Pd (fcc): share of Pd replaced by Rh required for a given Debye temperature

The aim was to find the share of Pd replaced by Rh at which the Debye temperature of Pd (fcc) reached 404 K, within 10 K. This was determined by calculations with PBEsol in VASP. Only the settings 0, 25, 50, 75 and 100 % were open to calculation.

The first run, at 75 %, gave 445 K.

The value lay above the target. Since a single run gave no direction, a second was made at 50 %, giving 399 K.

The target of 404 K was thereby met within the tolerance, and the search ended after two runs.